Question for this entry: which of the 8 crystals of space group C2 that contain sulfur reaches a minimum direct gap of 2.473 eV (within 0.100 eV)? Each candidate gets its own LAK calculation in VASP. All geometries come from an earlier relaxation with PBEsol. For each candidate I already have the mean atomic mass:

```
candidate   mean atomic mass (u)
Li6HS2Cl                    14.2
K2Hg3Ge2S8                  72.1
Si2Se3S                     54.2
Li6HS2Br                    18.7
Sn2Se3S                     84.4
Zr2Se3S                     75.2
Li6HS2I                     23.4
Hf2Se3S                    104.3
```

Previous results for crystals of space group C2 that contain sulfur link a higher mean atomic mass with a smaller minimum direct gap in most cases, and I choose the next candidate with that in mind.

Starting with Zr2Se3S, I get a minimum direct gap of 2.101 eV.

To bring the value up I chose K2Hg3Ge2S8, whose mean atomic mass of 72.1 u is lower. Its result is 2.551 eV.

That matches 2.473 eV within tolerance, so I have my crystal.